**Volume per atom of Li2HfO3 (C2/m) as a function of biaxial strain in the (001) plane**

This section determines the biaxial strain in the (001) plane at which the volume per atom of Li2HfO3 (C2/m) reaches 10.644 Å³, within 0.030 Å³. The question is answered by calculations with PET-OMAD-S in UPET. For this purpose, computations are limited to the values 0, +1, +2 and +3 %.

The search begins at +3 %, where the result is 11.008 Å³. It is known that stretching a crystal usually gives it more volume. As the value at this stage is too high, the search proceeds to +2 %, which gives 10.827 Å³. A linear estimate based on the last two results places the target near +1.0 %. The run is therefore made at +1 %, the closest available setting, and yields 10.649 Å³. This agrees with the target within the tolerance, so no further calculation is required.